The aim of this search is to find the biaxial strain in the (001) plane at which the volume per atom of Co2P (antifluorite) reaches 11.666 Å³, within 0.020 Å³. Each run is a PET-OMat-S calculation in UPET 0.3.1. Calculations are possible at 0, +0.75, +1.5 and +2.25 %. Settings in between these values are not covered.

At +2.25 %, the first calculation gives 11.804 Å³. The current result is too high. Since stretching a crystal usually gives it more volume, the next setting is chosen on the side that corrects this, which is +1.5 %. It gives 11.671 Å³. The search is complete after two runs, because this value is within the tolerance.